Finding a crystal with a set band gap among crystals that contain gallium

Among 15 crystals that contain gallium, I am looking for one with a band gap of 2.6 eV, within 0.1 eV. I calculate the band gap one candidate at a time with PBE+SOC in GPAW. Before these calculations, the structures had been relaxed with PBEsol. The following table lists the known mean atomic mass for each candidate.

| candidate | structure | mean atomic mass (u) |
|---|---|---|
| AlGaPN | P3m1 | 35 |
| CaGaAgSb2 | P3m1 | 92 |
| AlGa2As3 | Cm | 65 |
| AlGa2As3 | Cc | 65 |
| GaInAsP | P3m1 | 73 |
| GaIn2As3 | P3m1 | 87 |
| GaAlN2 | P3m1 | 31 |
| Ga2PN | P-4m2 | 46 |
| Ga3As2P | P6_3mc | 65 |
| GaN | zinc blende | 42 |
| AlGa2BN4 | P-42m | 29 |
| ScAlGa2N4 | P-42m | 33 |
| Ga2InAs3 | I-4m2 | 80 |
| Y2GaN3 | P3m1 | 48 |
| GaAlAs2 | Pmn2_1 | 62 |

Among crystals that contain gallium, earlier results show that a higher mean atomic mass mostly goes with a smaller band gap. I let this guide which candidate to try. First I calculated AlGa2As3 (Cc), and the band gap is 0.9 eV. The value is below the target. I therefore chose ScAlGa2N4, with its lower mean atomic mass of 33 u, and got 2.6 eV. This is the crystal I was looking for, so the search ends after two runs.